At which share of Ga replaced by Al does BaSrGa8 (C2/m) reach a density of 5.7 g/cm³, within 0.1 g/cm³? We determine this by PBE calculations with GPAW. The runs can only be carried out at the following settings: 0, 12.5, 50, 87.5 and 100 %.

We begin with 12.5 %, which yields 5.4 g/cm³. Too low. To learn the direction, we make a second run at 0 %, which yields 5.7 g/cm³. The result is within the tolerance, which completes the search. In total we made two runs.